We want the biaxial strain in the (0001) plane at which LuAuGe (P6_3mc) has a Drude plasma energy of 1.918 eV, to within 0.020 eV. The runs use PBEsol in the unnamed code. The available settings are 0, +1.5, +3 and +4.5 %. There are no runs at any other setting.

Starting point: +4.5 %, which gives 1.996 eV. Too high at an extreme setting means the search can only move one way. The next run uses +3 % and returns 1.910 eV. That is within the tolerance, so the search stops here.